This entry determines, by PBEsol calculations in Quantum ESPRESSO, the strain along [001] under uniaxial stress at which SiGeO4 (Cmmm) attains a volume per atom of 8.65 Å³ within 0.01 Å³. I can only run calculations at the following settings: -1.2, 0, +1.2 and +2.4 %.

I start at 0 % and obtain 8.58 Å³.

The value so far is too low. Since stretching a crystal usually gives it more volume, I move to +1.2 %, which gives 8.62 Å³.

A straight line through the last two runs reaches the target at about +2.1 %. The nearest setting available is +2.4 %, which gives 8.65 Å³.

This result lies close enough to 8.65 Å³, and the search ends after three runs.